**A target work function among films with (010) faces**

Search among 9 films with (010) faces for one with a work function of 4.656 eV, with a tolerance of 0.050 eV. The work function of each candidate is calculated in turn, with PBE in VASP. Earlier calculations already give the mean nearest-neighbour distance of every candidate, listed below.

```
candidate	crystal structure	film	mean nearest-neighbour distance (Å)
NbMo(010)	–	9 Å, Mo at the surface	2.7320
W4Mo(010)	Fmmm	9.0 Å	2.6898
TaNbSi2(010)	Amm2	9.8 Å	2.6027
Pd5PtSi3(010)	Amm2	22.4 Å	2.4480
ZrHfNiP(010)	P2_1/m	7.2 Å	2.4498
PtIrSi2(010)	P2_1/m	7.2 Å	2.3582
MgZnO2(010)	Cmmm	7.9 Å	1.9145
YbZrSi2(010)	Amm2	6.1 Å	2.6385
SrZrGaSb(010)	Amm2	4.2 Å	2.8741
```

Within films with (010) faces, earlier results mostly pair a larger mean nearest-neighbour distance with a smaller work function. The selection follows this.

1. Starting with PtIrSi2(010), the result is 4.837 eV.
2. With the value too high, ZrHfNiP(010) comes next for its larger mean nearest-neighbour distance of 2.4498 Å, and it gives 3.631 eV.
3. The linear estimate from the last two results is a mean nearest-neighbour distance of about 2.3719 Å. Of the crystals left, Pd5PtSi3(010), at 2.4480 Å, is nearest, and it gives 4.671 eV.

This is the crystal we were looking for, so the search stops here.